Question: what biaxial strain in the (010) plane gives LaAuO2 (Pnnm) a volume per atom of 16.885 Å³, within 0.020 Å³? The runs below use PBEsol as implemented in Quantum ESPRESSO. Available settings: 0, +0.5, +1 and +1.5 %. Calculations at other settings are not possible.

At 0 %, the result is 16.571 Å³. Result so far: too low. It is known that stretching a crystal usually gives it more volume, which points to +0.5 %. That run gives 16.676 Å³. A linear estimate from the two latest runs gives about +1.50 %. The closest setting I can use is +1.5 %. It gives 16.886 Å³. This result lies within the tolerance of the target, and I stop after three runs.